We want to know at which share of Al replaced by Ga the longitudinal speed of sound of Al2AsP (Pmn2_1) comes to 6.244 km/s, allowing 0.060 km/s either way. PBEsol calculations in the unnamed code will tell us. In this exercise, calculations are limited to 0, 25, 50, 75 and 100 %.

Starting at 50 %, we obtain 5.937 km/s. The result is too low, but a single run cannot tell us which way to move. A second run at 75 % gives 5.666 km/s. Fitting a straight line through the last two runs gives about 22 % for the target. The next run is therefore at 25 %, the nearest available setting, and gives 6.265 km/s. This is within the tolerance, so the search ends here.

The table gives the complete set of runs described above, from first to last.

```
share replaced (%)  longitudinal speed of sound (km/s)
50                                               5.937
75                                               5.666
25                                               6.265
```